Target volume per atom for CoNiPt2Si4 (Pm) and the biaxial strain in the (010) plane that yields it

For CoNiPt2Si4 (Pm), the biaxial strain in the (010) plane is changed until the volume per atom comes to 13.04 Å³, within 0.02 Å³. Method: r2SCAN. Program: VASP. Runs are available only at -3, -2, -1 and 0 %.

The search starts at 0 %. The result is 13.37 Å³. Current value: too high. It is known that stretching a crystal usually gives it more volume. That points to −2 %, which gives 13.16 Å³. A linear estimate from the last two runs puts the target at about −3.1 %. The next run is at −3 %, the nearest setting. Result: 13.04 Å³. This is within the tolerance. The search ends.